### Screening crystals that contain aluminium for a set value of volume per atom

Among 8 crystals that contain aluminium, one is sought whose volume per atom equals 15.167 Å³ to within 0.200 Å³. Candidates are calculated one by one with PET-OMat-S in UPET 0.3.1.

The table gives the known mean atomic mass for every candidate.

```
candidate            mean atomic mass (u)
AlB4PN4 (R3m)                       15.72
Sc2AlIn2N5 (I4mm)                   41.66
AlGa2SbN4 (P-42m)                   43.03
Mn2Al2GaGe (P4mm)                   51.03
Al4As2PN (P-42m)                    37.84
Nb3AlRu2 (P4/mmm)                   84.64
Sc3AlN4 (C2/m)                      27.23
TiNbAl2Pt4 (P4/mmm)                121.88
```

In earlier results for crystals that contain aluminium, the mean atomic mass and the volume per atom mostly rise together: a higher mean atomic mass comes with a larger volume per atom. The search uses this.

The first candidate is AlGa2SbN4. Its volume per atom comes out as 13.206 Å³.

To raise the value, a candidate with a higher mean atomic mass is taken: Mn2Al2GaGe, at 51.03 u. The result is 14.965 Å³.

This is too low, so a crystal with a higher mean atomic mass is next: Nb3AlRu2, with 84.64 u. It gives 16.522 Å³.

The search ends without a match. From the results so far and the rule guiding the search, the wanted crystal should have a mean atomic mass between 51.03 u and 84.64 u. None of the untried candidates falls in that interval. The closest result was that of Mn2Al2GaGe, at 14.965 Å³.